Of 9 crystals with the cubic Laves structure that contain germanium, one is sought whose lattice parameter a comes to 8.0152 Å, within 0.0200 Å. Each candidate is calculated in turn with PBE in VASP 6.6.1.

The mean atomic mass of the candidates, known in advance, is listed below.

| candidate | mean atomic mass (u) |
|---|---|
| CdGe2 | 85.89 |
| SiGe2 | 57.78 |
| MgGe2 | 56.52 |
| Zr2Ge | 85.03 |
| Ge2I | 90.72 |
| PdGe2 | 83.89 |
| Si2Ge | 42.93 |
| Au2Ge | 155.52 |
| ZnGe2 | 70.21 |

Earlier results for crystals with the cubic Laves structure that contain germanium show that those with a higher mean atomic mass mostly have a larger lattice parameter a. This guides the choice among the candidates.

First comes SiGe2. Its lattice parameter a is 7.7427 Å.

The value is too low. With a higher mean atomic mass of 85.89 u, CdGe2 is next and gives 8.0393 Å.

A linear estimate from the last two results points to a mean atomic mass of about 83.61 u. The closest remaining candidate is PdGe2, at 83.89 u, which gives 7.5646 Å.

To raise the result, a crystal with a higher mean atomic mass is taken: Zr2Ge (85.03 u). Its result is 8.0022 Å.

The result lies within the tolerance, so this crystal is the one sought. The search took four runs.